A survey of films with (110) faces for a target ionisation energy

Among 14 films with (110) faces, we seek one whose ionisation energy is 3.41 eV within 0.10 eV, calculating candidates one by one with r2SCAN+rVV10 in VASP 6.6.1. The calculations start from structures that had been relaxed with PBE.

From earlier work, the band gap is available for each of the candidates, and is collected in the following table.

\begin{tabular}{lrrr}
\hline
candidate & crystal structure & film & band gap (eV) \\
\hline
AlHO2(110) & Pnma & 6.9 Å & 3.73 \\
LuN(110) & rock salt & 10.1 Å & 0.98 \\
NbN(110) & I4\_1md & 7.2 Å & 0.20 \\
TiC(110) & zinc blende & 11.7 Å & 0.33 \\
B7As2P5(110) & – & 11 Å, As at the surface & 0.59 \\
InN(110) & zinc blende & 14.3 Å & 0.40 \\
GeSn(110) & zinc blende & 11.0 Å, H-capped & 0.62 \\
RbKAu2(110) & Heusler & 14.5 Å & 0.79 \\
C(110) & diamond & 11.4 Å, H-capped & 2.41 \\
Sn2H(110) & – & 9 Å, H-capped, H at the surface & 0.62 \\
HfO2(110) & I4\_1/amd & 7.1 Å & 3.84 \\
Sn(110) & diamond & 7.0 Å, H-capped & 0.95 \\
HfSnO4(110) & C2/m & 11.3 Å & 2.84 \\
AlP(110) & zinc blende & 15.6 Å & 1.55 \\
\hline
\end{tabular}

In earlier results for films with (110) faces, the band gaps and ionisation energies have mostly risen together, a larger band gap usually meaning a higher ionisation energy. The selection follows this pattern.

For Sn2H(110), the first crystal calculated, the ionisation energy is 4.71 eV. As the result exceeds the target, the next candidate should have a smaller band gap. NbN(110), with 0.20 eV, yields 2.87 eV. A straight line through the last two results puts the target at a band gap of about 0.32 eV. Of the remaining candidates, TiC(110) comes nearest (0.33 eV), and it gives 3.70 eV. The results so far, read alongside the rule that has steered the search, suggest that the desired crystal should have a band gap between 0.20 eV and 0.33 eV. No untried candidate lies in this interval, so the search ends here after three runs, the closest result having been 3.70 eV, for TiC(110).